# Tuning the lattice parameter c of Cs2Ni3Se4 (Fmmm) through the share of Ni replaced by Pd

This section asks which share of Ni replaced by Pd gives Cs2Ni3Se4 (Fmmm) a lattice parameter c of 14.9408 Å, within 0.0200 Å. Each run is a PBE calculation in VASP. The calculations are limited to a fixed set of settings, namely 0, 33.3, 66.7 and 100 %.

A first calculation at 66.7 % yields 15.0772 Å. Since the result is too high and the direction is not yet known, a second run at 100 % is needed. It yields 14.9286 Å. This meets the tolerance, and the search ends here, having taken two runs in total. Between the runs, an interpolation suggests that 14.9408 Å is reached exactly at about 97.3 %.